We sought the pressure at which the c-axis Drude plasma energy of Zr2Ni (I4/mcm) reaches 3.30 eV, within 0.01 eV, using PBEsol calculations in the unnamed code. Within this study, runs can be made at 0, 1.5, 3 and 6 GPa and at no other setting.

We started at 0 GPa, which gives 3.19 eV.

1.5 GPa was tried next, because the first run, made at the end of the range of settings, gave a value that was too low and left candidates on one side only. It gave 3.30 eV.

This lies within the tolerance, and the search for 3.30 eV ended after two runs.